This search looked for the pressure at which LiAl (Fd-3m) had a lattice parameter a of 6.0939 Å, within 0.0200 Å. All runs used MS2 in GPAW. Calculations were possible only at 0, 4, 8 and 12 GPa, so the search was restricted to these settings.

A first run was made at 0 GPa. It gave 6.3263 Å. The next setting followed from physics: pressure usually shortens the lattice parameters. As the value was too high, we ran 8 GPa, which gave 6.0819 Å. That result was close enough to 6.0939 Å, so the search stopped after two runs.